Finding the strain along [0001] under uniaxial stress that gives MgZnO2 (R-3m) its target maximum zone-centre phonon frequency without LO shift

The question for MgZnO2 (R-3m) is at which strain along [0001] under uniaxial stress its maximum zone-centre phonon frequency without LO shift reaches 515 cm⁻¹, within 1 cm⁻¹. We answer it with PBE calculations in VASP. The settings available for runs are -1.2, 0, +1.2 and +2.4 %, and only those.

First up is 0 %, giving 522 cm⁻¹. Since the result is too high and a single run gives no direction, we add a run at +1.2 %, which gives 517 cm⁻¹. Still short of the target after a step in the right direction, we continue to +2.4 %, which gives 511 cm⁻¹. Between +1.2 % and +2.4 % the result crosses 515 cm⁻¹, but there is no setting in between, and neither end is close enough. We report +1.2 %, which gives 517 cm⁻¹. A linear estimate places the target near +1.6 %.